The aim here is to find the shear strain between [110] and [001] at which the mean nearest-neighbour distance of W (bcc) reaches 2.6893 Å, within 0.0040 Å. Calculations with PET-MAD-S 1.6 in UPET provide the answer. Because runs can only be performed at 0, +2.25, +4.5 and +6.75 %, the question comes down to choosing among these settings.

The search begins at +6.75 %, where the result is 2.6587 Å.

Since the opening run was already at an extreme setting and fell short, the search could only move in one direction from there. It turned next to +2.25 %, which yields 2.7167 Å.

A straight line through the last two runs reaches the target at about +4.4 %. The nearest available setting is +4.5 %, which gives 2.6877 Å.

That falls inside the tolerance, which brings the search to a close.

Gathered in one place, the runs look like this, listed from first to last.

```json
[
  {"strain (%)": 6.75, "mean nearest-neighbour distance (Å)": 2.6587},
  {"strain (%)": 2.25, "mean nearest-neighbour distance (Å)": 2.7167},
  {"strain (%)": 4.5, "mean nearest-neighbour distance (Å)": 2.6877}
]
```